**Setting the mean nearest-neighbour distance of Ga3In2Sb4P (R3m) by biaxial strain in the (10-10) plane**

The mean nearest-neighbour distance of Ga3In2Sb4P (R3m) depends on the biaxial strain in the (10-10) plane. Target: 2.629 Å, tolerance 0.002 Å. Each run is a PBE calculation in VASP 6.6.1. The calculations cover -3, -2, -1 and 0 %. No other settings are available.

First run, at 0 %: 2.645 Å.

Current result: too high. From physics, stretching a crystal usually moves its atoms apart. So the search moves to -1 %. Result: 2.630 Å.

That meets the target of 2.629 Å within the tolerance. No further runs are needed.